Maximum atomic spin moment of Cr3FeSi4 (R3) as a function of biaxial strain in the (0001) plane

We search for the biaxial strain in the (0001) plane that brings the maximum atomic spin moment of Cr3FeSi4 (R3) to 0.908 μB within 0.005 μB, using PBE in VASP 6.6.1. We can run calculations only at 0, +1.2, +2.4 and +3.6 %.

The search begins at 0 %, which gives 0.847 μB. Because the first run sits at an end of the range and falls short, the search continues on the one remaining side. Setting +1.2 % follows and yields 0.878 μB. The linear estimate from the last two runs puts the target near +2.4 %. We run the closest setting, +2.4 %, and get 0.910 μB. This lies within the tolerance around the target of 0.908 μB, so the search stops after three runs.